**Search among crystals that contain gallium for a target volume per atom**

The search covers 13 crystals that contain gallium. Volume per atom is calculated successively with CHGNet 0.3.0 in the chgnet package until a value within 0.5 Å³ of 18.6 Å³ is found. The candidates and their known mean atomic mass:

| candidate | structure | mean atomic mass (u) |
|---|---|---|
| LaGa3Pd2 | P6/mmm | 93.5 |
| GaInSb2 | R3m | 107.0 |
| AlGaIn4N6 | P3 | 53.3 |
| Ga4As3P | P-43m | 66.8 |
| Ga2O3 | R3m | 37.5 |
| Al2GaInP4 | P-42m | 45.3 |
| ScAlGaInO6 | R3 | 35.2 |
| Ga8As5P3 | P2 | 64.1 |
| NaGdGa6 | P4/mmm | 74.8 |
| AlGa3O6 | Cm | 33.2 |
| GaSi | I-4m2 | 48.9 |
| ScGa | CsCl type | 57.3 |
| AlGa2As3 | Imm2 | 65.2 |

For crystals that contain gallium, earlier results indicate that the volume per atom is mostly larger where the mean atomic mass is higher. Candidates are selected accordingly.

The first candidate is AlGa3O6. Its volume per atom is 10.7 Å³. Too low. Next candidate with a higher mean atomic mass: ScGa (57.3 u), result 18.8 Å³. The crystal sought has been found, after two runs.